Identifying a crystal with a prescribed c-axis thermal expansion coefficient at 300 K among crystals that contain tungsten

The goal was to identify which of 11 crystals that contain tungsten has a c-axis thermal expansion coefficient at 300 K of 4.74 ×10⁻⁶/K to within 0.30 ×10⁻⁶/K. For this purpose, the c-axis thermal expansion coefficient at 300 K was calculated with PET-OMAD-S in UPET, one candidate after another.

The following table gives, for each candidate, the bulk modulus known from earlier calculations.

| candidate | bulk modulus (GPa) |
|---|---|
| WP (WC type) | 244.2 |
| WSi2 (I4/mmm) | 214.5 |
| WC (WC type) | 369.0 |
| WN (WC type) | 361.0 |
| WSi2 (P6_222) | 215.1 |
| TaW2N3 (R32) | 350.3 |
| WMo2 (I4/mmm) | 272.5 |
| NbW2 (I4/mmm) | 241.6 |
| VWSi4 (P4/mmm) | 194.3 |
| TiWN2 (P-6m2) | 303.2 |
| Al5W (P6_322) | 140.8 |

Among crystals that contain tungsten, earlier results indicate that a higher bulk modulus is mostly accompanied by a smaller c-axis thermal expansion coefficient at 300 K. This relation was used to select the next candidate.

The initial calculation, for WN, gives -1.81 ×10⁻⁶/K. This is below the target, so we turned to a crystal with a lower bulk modulus, namely WSi2 (I4/mmm) (214.5 GPa), which gives 6.88 ×10⁻⁶/K. A straight line through the last two results puts the target at a bulk modulus of about 250.6 GPa. Of the candidates left, WP comes nearest, with 244.2 GPa. It gives 9.04 ×10⁻⁶/K. Contrary to the rule of thumb, the result for WP moved away from the target, indicating that the bulk modulus is not the sole factor, and the search continued with the remaining candidates. As the value lies above the target, the search continued with TaW2N3, which has a higher bulk modulus of 350.3 GPa and gives 0.94 ×10⁻⁶/K. Going by a linear estimate through the last two results, the target lies at a bulk modulus near 300.5 GPa. Among the remaining crystals, TiWN2 is closest with 303.2 GPa, and it gives 4.80 ×10⁻⁶/K. The crystal thus meets the target of 4.74 ×10⁻⁶/K within the tolerance and is the one the search was aimed at.